Our question: at what biaxial strain in the (001) plane does the density of GaAs (zinc blende) reach 5.231 g/cm³, within 0.020 g/cm³? We answer it with PBE calculations in CP2K. The available settings are -3, -1.5, 0, +1.5 and +3 %. No values in between can be computed here.

Run one, at +3 %, gives 4.869 g/cm³.

We are too low at the moment. Recall that stretching a crystal usually lowers its density. This points us to 0 %, which gives 5.036 g/cm³.

A linear estimate gives about −3.5 %. We pick −3 %, the closest available setting. The run gives 5.221 g/cm³.

That is within the tolerance, so the search ends.